Finding a crystal with a target effective hole mass among crystals that contain zinc

Which of 13 crystals that contain zinc has an effective hole mass of 1.609 mₑ, within 0.050 mₑ? The effective hole mass is computed one candidate at a time with PBEsol in CP2K 2026.2. Each candidate's band gap, from earlier calculations:

```
candidate          band gap (eV)
ZnGa2SnN4 (I-42m)           0.63
Zn3Te2Se (Imm2)             0.92
MgZn3Cl8 (Immm)             2.86
Zn2SiGeAs4 (I-4)            0.42
Zn5Te4Se (R3m)              0.60
ZnCd4Te5 (R3m)              0.49
Zn2CdHgS4 (P3m1)            0.59
Zn4Te3S (Cm)                0.53
Zn2Cd2HgS5 (R3m)            0.57
ZnWPb2O6 (Fm-3m)            2.53
ZnAg2SiSe2S2 (C2)           0.61
ZnCO3 (R-3c)                3.58
Zn2Si2SbAs3 (C2)            0.49
```

Among crystals that contain zinc, those with a larger band gap have mostly had a larger effective hole mass in earlier results. That guides which candidate to try.

Starting with ZnAg2SiSe2S2: 0.967 mₑ.

Too low. A larger band gap should help, so the next candidate is MgZn3Cl8, with a band gap of 2.86 eV. It gives 1.384 mₑ.

Fell short. Next, ZnCO3, whose band gap is larger at 3.58 eV, gives 1.627 mₑ.

It matches 1.609 mₑ, which ends the search after three runs.